# Screening crystals of space group Pnma for a target mean nearest-neighbour distance

One of 9 crystals of space group Pnma is wanted whose mean nearest-neighbour distance is 2.9732 Å within 0.0400 Å. The mean nearest-neighbour distance comes from PBE runs in VASP 6.6.1, one crystal per run. Already available for every candidate is its mean atomic mass:

| candidate | mean atomic mass (u) |
|---|---|
| Sc2O3 | 27.6 |
| InBiO3 | 74.4 |
| Sc2PbTe4 | 115.4 |
| MnO2 | 29.0 |
| BaCO3 | 39.5 |
| Sc2PbSe4 | 87.6 |
| Ba2Pb | 160.6 |
| CuSbS2 | 62.4 |
| Sc2PbS4 | 60.8 |

The mean atomic mass serves as a guide here, since earlier results for crystals of space group Pnma show that a higher mean atomic mass mostly comes with a larger mean nearest-neighbour distance. First run: InBiO3, giving 2.2133 Å. Since that is too low, Sc2PbTe4, with a higher mean atomic mass of 115.4 u, is next. Result: 2.9585 Å. Sc2PbTe4 meets the target with 2.9585 Å, after two runs.